Here the goal is a strain normal to the plane of 1.3 % for Si11GeC2 (R3m), within 0.1 %, and the setting to vary is biaxial strain in the (0001) plane. All runs use PBEsol in VASP. Keep in mind that calculations could only be done for -2.4, -1.2, +1.2 and +2.4 %.

I began at -1.2 % and got 0.6 %.

The value so far is too low. Since a crystal that is stretched in a plane usually gets thinner across it, the next setting to try is -2.4 %, which gave 1.3 %. Close enough: the result is within tolerance, and two runs were needed in total.